The task is to find the biaxial strain in the (0001) plane at which the volume per atom of SiGe3 (R-3m) reaches 22.30 Å³, to within 0.03 Å³. Calculations with Tersoff in LAMMPS 22 Jul 2025 are used to answer it. The settings that can be calculated are 0, +0.5, +1 and +1.5 %. Values in between cannot be run.

We began at 0 %, which gives 21.94 Å³. With the current result too low, the search moves to +0.5 %, because stretching a crystal usually gives it more volume. The new value is 22.12 Å³.

Drawing a straight line through the two most recent results puts the target near +1.00 %. At +1 %, the closest available setting, the result is 22.29 Å³. This meets the target of 22.30 Å³ within tolerance. The search is complete after three runs.

The table below lists each run in turn, from first to last.

```
strain (%),volume per atom (Å³)
0,21.94
0.5,22.12
1,22.29
```